This search goes through 14 crystals of three elements one at a time, calculating the formation energy with PBEsol in Quantum ESPRESSO, until one reaches -1.764 eV/atom within 0.070 eV/atom.

Each candidate's mean atomic mass is already on hand and is given in the table below.

\begin{tabular}{lr}
\hline
candidate & mean atomic mass (u) \\
\hline
Ge2Pb3Se5 (R-3m) & 116 \\
Ni3Pd2Pt3 (Pmmm) & 122 \\
Al5AsP4 (R3m) & 33 \\
AlBiO3 (R3m) & 57 \\
Co2Ni3Cu3 (P-4m2) & 61 \\
AlIn2Sb3 (Pm) & 104 \\
ScInN2 (P-3m1) & 47 \\
Ti2Si3Ge (C2) & 42 \\
K2PdCl4 (P4/mmm) & 47 \\
Mg2RuO4 (Cmce) & 31 \\
TaV2C2 (P6\_3/mmc) & 61 \\
Al4CuRu (C2/m) & 45 \\
YAl8Fe4 (I4/mmm) & 41 \\
Co2RhIr (P3m1) & 103 \\
\hline
\end{tabular}

Among crystals of three elements, a higher mean atomic mass has mostly gone with a higher formation energy in earlier results. The search uses this as a guide.

First up is Al4CuRu, which gives -0.360 eV/atom. That is too high, so a crystal with a lower mean atomic mass is next: Mg2RuO4, whose mean atomic mass is 31 u. It gives -1.728 eV/atom. This crystal is the one sought, and the search ends.